This problem asks for the number of layers that brings the minimum direct gap of Ga2TeSe (P6_3mc) to 0.82 eV, within 0.05 eV. Each run is a revTPSS calculation in VASP. All calculations use crystal structures that had previously been relaxed with r2SCAN+D3(BJ). A run may be performed at each of the settings 1, 2, 3 and 4 layers, but at no other setting.

The initial calculation at 1 layer yields 1.45 eV.

The first run, at the extreme setting, gave a value that was too high, which leaves only one direction open. The run at 3 layers comes next and yields 0.82 eV.

This result is acceptable within the tolerance, which ends the search.